### Finding a given volume per atom within crystals that contain aluminium

The aim is to find, among 11 crystals that contain aluminium, one with a volume per atom of 25.128 Å³, within 0.500 Å³. Candidates are calculated one by one with LDA in CP2K. Each candidate's mean atomic mass is known in advance and listed below.

| candidate | mean atomic mass (u) |
|---|---|
| Al2In2BiP3 (Pm) | 73.19 |
| Al2Ga2SbN3 (Pm) | 44.65 |
| AlGa4AsP4 (Cm) | 50.47 |
| Al2GaIn3P6 (P3m1) | 54.50 |
| Al2GaNi2 (P3m1) | 48.21 |
| Al3GaTeSeS2 (P1) | 52.67 |
| YAl2GaN4 (P3m1) | 33.58 |
| GaAlP2 (Cm) | 39.66 |
| Sc2Al2GaN5 (Imm2) | 28.36 |
| AlGaCu2O4 (P-3m1) | 35.97 |
| Al3PN2 (Imm2) | 23.32 |

Earlier results for crystals that contain aluminium show that a higher mean atomic mass mostly goes with a larger volume per atom. This guides the choice. The search starts with Al3PN2, which gives 12.738 Å³. Below the target. Next is Al2GaIn3P6, whose mean atomic mass is higher at 54.50 u, giving 22.357 Å³. A higher mean atomic mass should raise the result, so Al2In2BiP3 (73.19 u) follows and gives 24.807 Å³. This crystal is the one sought, and the search ends.